The pressure that gives InBSbAs (R3m) a chosen lattice parameter c

The question here is at which pressure the lattice parameter c of InBSbAs (R3m) reaches 26.35 Å, within 0.04 Å. It is answered with PBE calculations in CP2K. For this question the available runs cover 0, 1, 2 and 3 GPa only.

The search begins at 0 GPa, where the result is 27.07 Å. So far the result is too high. It is known that pressure usually shortens the lattice parameters, so 2 GPa is the natural next step, and it gives 26.48 Å. Since the target has not yet been reached, the search continues in the same direction to 3 GPa, where the result is 26.27 Å. No available setting reaches the target of 26.35 Å within the tolerance. It falls between the results of the neighbours 2 GPa and 3 GPa, of which 3 GPa, with 26.27 Å, is the closer. Joining the two results with a straight line puts the target at approximately 2.6 GPa.